Question: at which biaxial strain in the (100) plane does the mean nearest-neighbour distance of HgCl (I4/mmm) reach 2.459 Å, within 0.002 Å? We answer this with rev-vdW-DF2 calculations in VASP. The list of possible settings is fixed: -2, -1, 0, +1 and +2 %. Runs at other settings are not possible.

Starting point: 0 %. This gives 2.478 Å. The last result is too high. The relevant physics is that stretching a crystal usually moves its atoms apart. -2 % lies on the side this suggests. Its result is 2.458 Å. The result falls within the tolerance. The search is done, with two runs in total. If exactly 2.459 Å is needed, interpolation points to about -1.90 %.